## Young's modulus among crystals that contain oxygen

Among 14 crystals that contain oxygen, which one has a Young's modulus of 205.9 GPa, within 7.0 GPa? Calculations with SevenNet-0+D3(BJ) in SevenNet check one candidate at a time. Each candidate has a known formation energy from earlier calculations. See the table.

```
candidate    structure  formation energy (eV/atom)
Sc4Zr2TiO12        R-3                     -3.4351
Y2InCu3O6         C2/m                     -1.9710
NaScTi2O6        Fm-3m                     -2.7951
LaY3Zr4O14        R-3m                     -3.5176
Zr2HfSiO8         C2/m                     -3.1838
Mg2ZrTi3O10         Cm                     -3.0894
ScGa2Cu3O6        C2/m                     -1.7076
AlInCu2O4         Imm2                     -1.5903
KLaZr2O6        P4/mmm                     -3.2426
Sr2I2O            Cmmm                     -2.2578
In2Cd3GeO8          Cm                     -1.4135
Zn2PbO4         spinel                     -1.1820
CdTiO3             R3c                     -2.3233
TaNb5O15            P1                     -2.5484
```

The rule for crystals that contain oxygen is simple. A higher formation energy mostly comes with a lower Young's modulus. So formation energy guides the search.

Start with Zn2PbO4. The result is 82.5 GPa. The value is too low. A lower formation energy should help, so we try TaNb5O15 (-2.5484 eV/atom). It gives 115.5 GPa. Too low. Next is LaY3Zr4O14, whose formation energy is lower (-3.5176 eV/atom). The result is 204.4 GPa. This crystal fits. The search stops here.